Dependence of the band gap of LiAlO2 (R-3m) on share of Al replaced by Ga

The search described here concerns the share of Al replaced by Ga at which the band gap of LiAlO2 (R-3m) attains 4.467 eV, allowing a deviation of 0.100 eV. It relies on calculations with PBEsol, run in the unnamed plane-wave code. The set of permitted settings comprises 0, 33.3, 66.7 and 100 % and nothing beyond these.

The starting point is 33.3 %, which gives 5.178 eV. The value exceeds the target, but one run gives no indication of the direction to take. A second run at 0 % gives 6.368 eV. A straight line through the last two runs reaches the target at about 53 %. The nearest available setting is 66.7 %, which gives 4.486 eV. The target is thereby reached within the tolerance, and the search closes after three runs.